## Identification of a crystal with a target Young's modulus among crystals of three elements

Among 12 crystals of three elements, one is to be found whose Young's modulus equals 224.0 GPa within a tolerance of 8.0 GPa. The candidates are calculated one after another, with PBEsol in GPAW. The following values of the mean nearest-neighbour distance are available from earlier calculations.

```
candidate	mean nearest-neighbour distance (Å)
CaAl2S4 (spinel)	2.48
Cs2NaF3 (P-3m1)	2.72
Cs3CuGe4 (Pmmn)	2.89
NiPtRu2 (P-6m2)	2.56
Al2CuPt (P-6m2)	2.58
Pb4SeS3 (Pm-3m)	2.98
SnPbO3 (cubic perovskite)	2.20
Cd2AgAu (Heusler)	2.87
ZnSiO3 (R32)	1.84
Ge4SeS3 (Pm-3m)	2.70
Al2CuIr (Heusler)	2.59
Ca3BiN (Pm-3m)	2.63
```

Among crystals of three elements, a larger mean nearest-neighbour distance has mostly been found to go with a lower Young's modulus. The choice of candidates is guided accordingly. The search is begun with Cs2NaF3, for which 23.7 GPa is obtained. This is too low, so a crystal with a smaller mean nearest-neighbour distance is taken next: ZnSiO3, whose mean nearest-neighbour distance is 1.84 Å. It gives 234.0 GPa. A value above the target calls for a crystal with a larger mean nearest-neighbour distance. The choice falls on CaAl2S4 (2.48 Å), which yields 42.2 GPa. Since the result falls short of the target, the next candidate should have a smaller mean nearest-neighbour distance. SnPbO3 is chosen (2.20 Å), and 223.0 GPa is obtained. This result is within the tolerance of the target, so the search among the crystals is complete.